Target: a band gap of 1.639 eV for CdS (wurtzite), to within 0.007 eV. Variable: pressure. Calculations: r2SCAN, GPAW. Calculations are available only at 0, 1, 2, 3 and 4 GPa.

An initial calculation at 3 GPa gives 1.709 eV.
This is too high. The direction of the dependence is not yet known, so a second run is made at 2 GPa. It gives 1.677 eV.
The straight line through the previous two results meets the target at roughly 0.8 GPa, so the next run is at 1 GPa, the closest setting available. It gives 1.643 eV.
This meets the target within the tolerance. No further runs were made.

Runs are tabulated below in the sequence in which they were performed.

| pressure (GPa) | band gap (eV) |
|---|---|
| 3 | 1.709 |
| 2 | 1.677 |
| 1 | 1.643 |